The aim is to identify, among 8 crystals of space group P-4m2 that contain chlorine, a crystal whose formation energy is -2.29 eV/atom within 0.08 eV/atom. Candidates are calculated sequentially with MACE-MPA-0, using MACE 0.3.16.

For each candidate, the volume per atom from earlier calculations is given in the following table.

```
candidate     volume per atom (Å³)
Cs2Sr2Br3Cl3                  40.5
Cs2Sn2Br3Cl3                  38.2
Zn2NCl                        18.0
Cs2Sn2I3Cl3                   42.8
Pt2NCl                        16.0
Cs2Pb2Br3Cl3                  40.8
Mn2NCl                        15.0
Cs2Ba2Br3Cl3                  47.0
```

Within crystals of space group P-4m2 that contain chlorine, earlier results associate a larger volume per atom mostly with a lower formation energy, which guides the choice.

The first candidate is Pt2NCl, with a calculated formation energy of 0.30 eV/atom.

Since the value exceeds the target, the search moves to a larger volume per atom and takes Cs2Ba2Br3Cl3 (47.0 Å³). Its result is -2.25 eV/atom.

This lies within the tolerance, which identifies this crystal as the one sought.